We want the lattice parameter c of Sr3ZrTi2O9 (P4/mmm) to come to 11.96 Å, within 0.01 Å, and ask which pressure achieves this. The answer comes from PBE calculations in Quantum ESPRESSO. We can carry out runs at 0, 2, 4 and 8 GPa and at no other settings.

Our first calculation is made at 0 GPa. It gives 12.01 Å.

So far the value is too high. Physics gives a clear hint here: pressure usually shortens the lattice parameters. Following that hint, we move to 2 GPa and obtain 11.96 Å. The search is finished, since this value is close enough to 11.96 Å. It took two runs.